**Searching films that contain zinc for a target ionisation energy**

We seek, among 8 films that contain zinc, a crystal whose ionisation energy equals 5.548 eV to within 0.030 eV, calculating the ionisation energy of each candidate in turn with SIESTA 5.4.2 using LDA. The crystal structures used here had previously been relaxed with r2SCAN.

As a starting point, the band gap of every candidate is available from earlier calculations, and these values are given in the following table.

```
candidate	crystal structure	film	band gap (eV)
MgZnCd3Te5(11-20)	R3m	9.0 Å	1.7
MgZn4S5(100)	Imm2	7.6 Å	2.8
Zn2SiO4(010)	Pbam	14.0 Å	2.2
Sr4MgZnN4(100)	Cmmm	5.4 Å	0.3
ZnSiN2(100)	Pna2_1	13.1 Å	2.2
InGaZnO4(11-20)	R3m	8.2 Å	1.5
MgZn2Cd2Te5(11-20)	R3m	4.5 Å	2.5
Zn2CdHg3Se3S3(10-10)	P31m	18.5 Å	0.8
```

For films that contain zinc, earlier results show that the band gap and the ionisation energy mostly rise together, with a larger band gap usually coinciding with a higher ionisation energy, and the search made use of this.

1. Beginning with InGaZnO4(11-20), one obtains an ionisation energy of 6.371 eV.
2. Because the last value is too high, Zn2CdHg3Se3S3(10-10) is chosen next for its smaller band gap of 0.8 eV, yielding 5.559 eV.

This value matches the target of 5.548 eV within the tolerance, so this crystal is the one sought.